Matching a required formation energy within crystals that contain bismuth

The task is to find, among 10 crystals that contain bismuth, one whose formation energy is −2.3480 eV/atom within 0.0800 eV/atom. The formation energy comes from MACE-MPA-0+D3(BJ) calculations in MACE 0.3.16, run for one candidate at a time.

The volume per atom of each candidate is already known from earlier calculations:

```
candidate                  volume per atom (Å³)
BiSbTe2Se (Pm)                            31.14
Sr4Bi2O (I4/mmm)                          30.80
Ba2TaBiO6 (C2/m)                          16.03
TaBiO4 (Cmmm)                             14.33
AlBiO3 (cubic perovskite)                 10.81
KLiBi2O6 (R32)                            13.79
Bi2SI2O (P-4m2)                           27.14
Bi2IClO2 (Pmn2_1)                         22.40
Pb4BiSb3O14 (R-3m)                        14.51
SiGeBi2Te6 (P31m)                         32.07
```

The choice follows a trend seen in earlier results for crystals that contain bismuth: those with a larger volume per atom mostly have a higher formation energy as well.

The first candidate is Bi2IClO2, with a formation energy of −1.2820 eV/atom. That is too high, so the next pick has a smaller volume per atom: KLiBi2O6, with 13.79 Å³. It gives −1.3324 eV/atom. To bring the value down, the next candidate has a smaller volume per atom: AlBiO3 (10.81 Å³). The result is −2.2777 eV/atom. This is close enough to −2.3480 eV/atom, and the search ends here after three runs.